SevenNet-l3i5 calculations in SevenNet locate the share of Cl replaced by Br that gives K2WCl6 (Fm-3m) a mean nearest-neighbour distance of 2.71 Å, within 0.01 Å. The setup permits calculations at 0, 33.3, 50, 83.3 and 100 % and at no other settings.

At 33.3 %, the first run yields 2.69 Å. That is too low, and one run does not show which way to go, so the second run uses 50 %. It gives 2.71 Å. That meets the target of 2.71 Å within the tolerance, and the search stops.